The goal is a crystal with a density of 5.236 g/cm³, within 0.300 g/cm³. The candidates are 13 crystals of space group P-6m2. We compute them one after another with PET-OMat-S in UPET 0.3.1. Each candidate is listed with its known mean atomic mass.

| candidate | mean atomic mass (u) |
|---|---|
| TaW2Mo2C5 | 80.06 |
| BaScSiH | 52.84 |
| Ga3InC3 | 51.43 |
| InNi4Ge | 70.37 |
| SrLiAs | 56.49 |
| Cu2BiSb | 114.46 |
| RuWCN | 77.73 |
| In2Ni3Pd | 85.36 |
| Co3Cu | 60.09 |
| Ti4AlCoN2 | 38.17 |
| LaAlGe | 79.51 |
| ZrHfWC | 116.39 |
| ZrCo6Si3Ge3 | 57.46 |

In earlier results for crystals of space group P-6m2, a higher mean atomic mass usually accompanies a higher density. Candidates are chosen with this in mind. The search begins with RuWCN. Its density is 12.544 g/cm³. This exceeds the target. The next candidate has a lower mean atomic mass. We choose Ti4AlCoN2, with 38.17 u, which yields 5.080 g/cm³. The target, 5.236 g/cm³, is thus met by this crystal. In total the search took two runs.